## Searching among crystals of three elements for a given mean nearest-neighbour distance

Which of 9 crystals of three elements has a mean nearest-neighbour distance of 2.3516 Å, within 0.0300 Å? The mean nearest-neighbour distance is calculated for one candidate at a time with vdW-DF-C09 in SIESTA.

Already available for all candidates is the mean atomic mass, listed here:

```
candidate       mean atomic mass (u)
NiAsSe (Immm)                  70.86
CuBiS2 (Amm2)                  84.16
ZrHf2S6 (C2/m)                 71.17
Pt4Si3Ge (R3m)                117.15
NbAgP2 (R-3m)                  65.68
CdSiN2 (R3m)                   42.13
LiNbO3 (R-3c)                  29.57
Hg4SnS5 (R-3m)                108.14
Cu2BrCl (P3m1)                 60.61
```

In earlier results for crystals of three elements, mean atomic mass and mean nearest-neighbour distance have mostly risen together, a higher mean atomic mass going with a larger mean nearest-neighbour distance. This helps decide which candidate to try. Starting with LiNbO3, the mean nearest-neighbour distance comes out at 1.9797 Å. The value falls short of the target. Next is Cu2BrCl, which has a higher mean atomic mass (60.61 u), and it gives 2.3516 Å. That matches the target of 2.3516 Å, and the search stops with this crystal.